A shear modulus target and a screen of crystals of space group Pm that contain tin

Here the task is to pick, out of 16 crystals of space group Pm that contain tin, one whose shear modulus is 26.58 GPa, within 1.00 GPa. Each candidate is run separately with PET-OMat-S in UPET. Here is the volume per atom for each candidate, taken from earlier calculations:

```
candidate      volume per atom (Å³)
Ni3Cu2AuSn2                    14.4
Ni3Sn2BiSb                     19.1
Nb3Ru3Si2GeSn                  17.4
SiGe3Sn6                       30.9
SiGeSnN4                       13.3
Ni3Au3Sn2                      16.2
NiAg2Sn                        17.3
ScZnAlSnN4                     13.2
In3Ni3Sn2                      19.5
HfSn2N4                        16.6
Ge2SnN4                        14.0
Si5Sn3                         25.6
Sr4Ca4GeSn3                    34.3
Co3PtSi2Sn2                    15.4
Zn3Pt3Sn2                      17.7
Si5Sn2Pb                       26.2
```

Going by earlier results for crystals of space group Pm that contain tin, those with a larger volume per atom mostly have a lower shear modulus. This guides which one to try.

First up is Si5Sn2Pb, which gives 34.93 GPa. Too high. Moving to a larger volume per atom, the next candidate is SiGe3Sn6 at 30.9 Å³, giving 26.20 GPa. Close enough: this is the crystal that was wanted.